The question is which share of Zr replaced by Hf gives ZrAl3 (I4/mmm) a volume per atom of 16.96 Å³, with a tolerance of 0.02 Å³. Runs with r2SCAN in VASP 6.6.1 settle it. The setting must come from the list 0, 25, 50, 75 and 100 %, as these are the only values at which a run is possible.

The search opens with a run at 75 %. It yields 16.91 Å³. We are below the target but cannot yet tell which way to move, so we calculate at 25 % as well. This gives 17.10 Å³.

The results at 25 % and 75 % bracket the target. We therefore calculate at 50 %, between them, and find 17.00 Å³. The target 16.96 Å³ falls between the results for 50 % and 75 %, which neighbour each other among the settings. Since neither result lies within the tolerance, the search ends with 50 % as the closest setting, at 17.00 Å³. A straight line between the two results reaches the target near 61 %.